# Finding the pressure that gives AlInCdTe4 (I-4) a set band gap

We look for the pressure that brings the band gap of AlInCdTe4 (I-4) to 1.45 eV, to within 0.01 eV, with r2SCAN calculations run in GPAW. Structures were relaxed beforehand with PBEsol. The available settings are 0, 1, 2 and 3 GPa, and no others.

We start at 0 GPa and obtain 1.55 eV.

Since the first run, at an extreme setting, came out too high, the search can only move in one direction. 1 GPa is next and yields 1.45 eV.

That meets the target 1.45 eV within the tolerance. Search complete after two runs.